Calculations with TPSS in VASP are used to find the biaxial strain in the (001) plane at which ZnS (zinc blende) attains a volume per atom of 19.98 Å³, to within 0.04 Å³. Calculations are available only at the settings -3, -1.5, 0, +1.5 and +3 %.

The first run, at 0 %, gives 19.75 Å³.

It is known that stretching a crystal usually gives it more volume. As the result so far is too low, the search moves to +3 %, where the value is 20.15 Å³.

A straight line through the last two runs reaches the target at about +1.7 %. The nearest available setting is +1.5 %, which gives 19.97 Å³.

The result therefore matches the target of 19.98 Å³ within the tolerance, and no further runs are needed.

The runs are summarized below in the sequence in which they were made.

```
strain (%)  volume per atom (Å³)
0                          19.75
3                          20.15
1.5                        19.97
```